One at a time, 10 crystals of space group P3m1 are examined with SevenNet-l3i5 in SevenNet to find a crystal whose maximum zone-centre phonon frequency without LO shift comes to 299.20 cm⁻¹, within 5.00 cm⁻¹. Previous calculations have established the bulk modulus of all the candidates, which are summarised in the table below.

<table>
<tr><th>candidate</th><th>bulk modulus (GPa)</th></tr>
<tr><td>Hg4SeS3</td><td>46.8</td></tr>
<tr><td>Ga3SbAsP</td><td>60.1</td></tr>
<tr><td>Al3NiAg</td><td>114.0</td></tr>
<tr><td>Ni3Se2S</td><td>70.1</td></tr>
<tr><td>Al3NiCu</td><td>126.3</td></tr>
<tr><td>Zr2HfPb3O9</td><td>116.2</td></tr>
<tr><td>HfGe3Sn4</td><td>55.4</td></tr>
<tr><td>SiGeSn2</td><td>54.2</td></tr>
<tr><td>CoNiCuIr</td><td>200.2</td></tr>
<tr><td>Al7Co4Ni3</td><td>141.4</td></tr>
</table>

For crystals of space group P3m1, earlier work suggests a general tendency: where the bulk modulus is higher, the maximum zone-centre phonon frequency without LO shift is mostly higher as well. The search makes use of this.

The search starts with Zr2HfPb3O9, which gives 750.84 cm⁻¹.

Since the value is too high, the next candidate should have a lower bulk modulus. Hg4SeS3, with 46.8 GPa, gives 259.91 cm⁻¹.

A linear estimate from the last two results gives a bulk modulus of about 52.4 GPa. SiGeSn2 is nearest among those left. Its bulk modulus is 54.2 GPa, and it gives 299.38 cm⁻¹.

With this value close to 299.20 cm⁻¹, the search has found its crystal after three runs.